## The electron affinity of films with (11-20) faces that contain nitrogen and selection of a candidate with the target value

Among 11 films with (11-20) faces that contain nitrogen, the one with an electron affinity of 5.1 eV, within 0.1 eV, was sought. The electron affinity was calculated for one candidate at a time at the PBEsol level with VASP 6.6.1. For each candidate, the band gap obtained in earlier calculations is summarized in the table below.

\begin{tabular}{lrrr}
\hline
candidate & crystal structure & film & band gap (eV) \\
\hline
B2PN(11-20) & P3m1 & 8.6 Å & 0.727 \\
Ga3AlN4(11-20) & P3m1 & 6.3 Å & 2.029 \\
In3As2N(11-20) & P3m1 & 8.1 Å & 0.558 \\
ScInN2(11-20) & P3m1 & 5.3 Å & 0.926 \\
MgGeN2(11-20) & P3m1 & 16.0 Å & 0.572 \\
ZnSnN2(11-20) & P3m1 & 6.8 Å & 0.184 \\
AlBPN(11-20) & R3m & 7.9 Å & 0.879 \\
GaAgBrN(11-20) & R3m & 10.0 Å & 0.690 \\
GaIn2AsN2(11-20) & P3m1 & 7.2 Å & 0.267 \\
AlGa2N3(11-20) & P3m1 & 7.9 Å & 1.735 \\
AlGaIn2N4(11-20) & R3m & 6.7 Å & 0.906 \\
\hline
\end{tabular}

Among films with (11-20) faces that contain nitrogen, a larger band gap has been found in earlier results to go mostly with a smaller electron affinity, and the selection was guided accordingly.

The search was started with ScInN2(11-20), giving 3.6 eV. The value being below the target, the next candidate was ZnSnN2(11-20), which has a smaller band gap (0.184 eV). It gave 5.1 eV. Agreement within the tolerance was thereby obtained, and the search among the crystals was ended after two runs.